**Screening crystals of two elements for a given maximum zone-centre phonon frequency without LO shift**

We search 10 crystals of two elements for a maximum zone-centre phonon frequency without LO shift of 797.75 cm⁻¹, within 30.00 cm⁻¹, calculating one candidate after another with PET-OMAD-S as implemented in UPET 0.3.1.

The candidates and their known mean atomic mass are as follows.

```
candidate  structure  mean atomic mass (u)
Ga3Pt2         P-3m1                119.87
CaSe       rock salt                 59.52
CuSe2           Pa-3                 73.83
TaAu          P4/mmm                188.96
V2In          I4/mmm                 72.23
Si13Ge            R3                 31.27
LiPd         WC type                 56.68
LiO         P6_3/mmc                 11.47
MoN          WC type                 54.98
SiO2        P6_3/mmc                 20.03
```

Earlier results for crystals of two elements show that those with a higher mean atomic mass mostly have a lower maximum zone-centre phonon frequency without LO shift, which helps guide the choice here.

1. Our first calculation, for CaSe, yields 179.18 cm⁻¹.
2. The last result is too low, which points to a crystal with a lower mean atomic mass. For LiO, with 11.47 u, we get 815.09 cm⁻¹.

The result of 815.09 cm⁻¹ for LiO is close enough to 797.75 cm⁻¹, so we stop here after two runs.